# Search for a target substitution energy among point defects in crystals that contain gallium

Among 12 point defects in crystals that contain gallium, one with a substitution energy of 1.40 eV within 0.10 eV is sought. Candidates are calculated one after another using PBEsol in VASP.

Each candidate's distance to the site's neighbours has been determined in earlier calculations. The values are as follows.

| candidate | crystal structure | defect | mean distance to neighbours (Å) |
|---|---|---|---|
| Al3GaO6 | R3 | Cd-doped, cell of 40 atoms | 2.19 |
| GaInN2 | I-42d | Pb-doped, cell of 32 atoms | 2.20 |
| YGaN2 | P-4m2 | Ca-doped, cell of 32 atoms | 2.28 |
| GaAlAs2 | P3m1 | Si-doped, cell of 36 atoms | 2.41 |
| Ga2InSb2As | P3m1 | Pb-doped, cell of 24 atoms | 2.85 |
| GaBi | zinc blende | Ge-doped, cell of 32 atoms | 2.78 |
| Ga2InN3 | R3 | P-doped, cell of 24 atoms | 2.33 |
| AlGa2As2P | I-4m2 | Si-doped, cell of 30 atoms | 2.38 |
| Cr3Ga | Pm-3n | Ge-doped, cell of 32 atoms | 2.54 |
| Ga2SbP | P-4m2 | As-doped, cell of 32 atoms | 2.50 |
| Al3Ga3In2N8 | Pm | Ge-doped, cell of 32 atoms | 1.93 |
| Zn2GaCuSe4 | I-42m | Hg-doped, cell of 32 atoms | 2.65 |

Earlier results for point defects in crystals that contain gallium show that those with a larger distance to the site's neighbours mostly have a lower substitution energy. This trend guides the choice of candidates.

Calculated first, Pb-doped Ga2InSb2As has a substitution energy of 0.74 eV. The value lies below the target. The search therefore moves to Hg-doped Zn2GaCuSe4, with a smaller distance to the site's neighbours of 2.65 Å, and obtains 1.34 eV. The result matches the target of 1.40 eV within the tolerance, so this is the crystal that was looked for.